This search looks for the biaxial strain in the (0001) plane that gives SrAlSiH (P3m1) a minimum direct gap of 1.37 eV, within 0.01 eV. All runs use PBEsol in FLEUR. The available settings are -2.25, -1.5, -0.75 and 0 %, and no others can be run.

Starting at 0 %, we get 1.30 eV.
With the first run at one end of the range and its value too low, the remaining choices all lie on one side. Running -1.5 % gives 1.39 eV.
The target sits between -1.5 % and 0 %, so we go to -0.75 % and get 1.34 eV.
This search finishes without a setting inside the tolerance. The closest result is 1.39 eV, from -1.5 %. The target of 1.37 eV falls between the results of the neighbouring settings -1.5 % and -0.75 %, and a straight-line estimate places it near -1.20 %.